### The electron affinity of single layers and the choice of a crystal

Calculations with LDA in SIESTA are used to find which of 11 single layers has an electron affinity of 3.1 eV, within 0.1 eV. They are made for one candidate at a time. The crystal structures had been relaxed beforehand with another method, rev-vdW-DF2. We begin from the band gap of the candidates, available from earlier calculations and listed below.

| candidate | band gap (eV) |
|---|---|
| BaSnF4 | 4.3 |
| MoS2 | 1.7 |
| PbC2O4 | 2.9 |
| MoTe2 | 1.1 |
| MnGeP2Se6 | 0.7 |
| InB2N3 | 3.4 |
| CrSBr | 0.2 |
| Sb2Se3 | 0.8 |
| WTeSe | 1.2 |
| CrCl3 | 1.6 |
| Sc2Ge2Se5 | 1.0 |

For single layers, previous results indicate that the band gap and the electron affinity tend to move in opposite directions, those with a larger band gap mostly having a smaller electron affinity. We use this to pick candidates.

1. Starting with MoTe2, we find an electron affinity of 4.1 eV.
2. This is too high, so the next candidate should have a larger band gap: MoS2, with a band gap of 1.7 eV. It gives 4.4 eV.
3. With MoS2 the value moved the wrong way. The band gap guides the search, but it does not decide everything, and we carry on. To bring the value down, we move to a larger band gap and take PbC2O4, at 2.9 eV. The calculation gives 3.1 eV.

This crystal satisfies the search, which ends here after three runs.